Our question is simple to state: what strain along [0001] under uniaxial stress brings the maximum zone-centre phonon frequency without LO shift of LiCoO2 (R-3m) to 581.9 cm⁻¹, to within 0.7 cm⁻¹? Calculations with PBEsol in VASP 6.6.1 will tell us. Runs are available at 0, +1.5, +3 and +4.5 % and at no other settings.

Starting at +3 %, the calculation returns 577.9 cm⁻¹. That is too low. With one run we cannot yet tell which way to go, so we try +4.5 % next and get 573.7 cm⁻¹. From a linear estimate through the last two runs we get about +1.6 %, so we run at the nearest available setting, +1.5 %. It gives 582.1 cm⁻¹. This lies within the tolerance, so we are done.